Locating the share of Si replaced by Ge at which ZrSi2 (Cmcm) reaches a target density

The aim is to find the share of Si replaced by Ge that brings the density of ZrSi2 (Cmcm) to 6.108 g/cm³, within 0.200 g/cm³. We answer this with PBEsol in GPAW 26.7.0. The available settings are limited to 0, 12.5, 62.5, 87.5 and 100 %.

A first run at 12.5 % gives a value of 5.323 g/cm³.

The result lies below the target, so we probe 0 % to see which way the value moves. This run gives 5.001 g/cm³.

From a straight line through the two most recent runs, the target lies at roughly 43 %. At 62.5 %, the closest available setting, we find 6.539 g/cm³.

The search ends without a match. The neighbouring settings 12.5 % and 62.5 % bracket the target of 6.108 g/cm³, yet both results lie outside the tolerance. 62.5 % comes closest, at 6.539 g/cm³, and a straight line between the two results crosses the target near 45 %.

The next table records the complete sequence of runs described in this section, in the order in which we made them.

| share replaced (%) | density (g/cm³) |
|---|---|
| 12.5 | 5.323 |
| 0 | 5.001 |
| 62.5 | 6.539 |